The task is to find the pressure at which Ga5Sb2As2P (R3m) has a lattice parameter c of 50.35 Å. A deviation of 0.07 Å is allowed. Each run is a calculation with PBE, done in Quantum ESPRESSO. A calculation is possible at 0, 1.5, 3, 4.5 and 6 GPa, but at no other setting.

First, a run at 0 GPa. This gives 51.08 Å. The value so far is too high. We know that pressure usually shortens the lattice parameters. So the next setting is 1.5 GPa, on the side this points to. It gives 50.66 Å. The last two runs define a straight line. On it, the target lies at roughly 2.6 GPa. The closest setting we can use is 3 GPa, which gives 50.30 Å. That is within the tolerance, and no further run is needed.